We seek the strain along [1-100] under uniaxial stress at which HfWC2 (R-3m) has a density of 14.28 g/cm³, to within 0.01 g/cm³, and we use PBE in VASP to find it. We can run the calculation only at -2, -1, 0, +1 and +2 %.

The first run, at -1 %, gives 14.21 g/cm³.
The value so far is too low. Since stretching a crystal usually lowers its density, the next run moves to -2 %, which gives 14.28 g/cm³.
The result is close enough to the target of 14.28 g/cm³, so no further run is needed.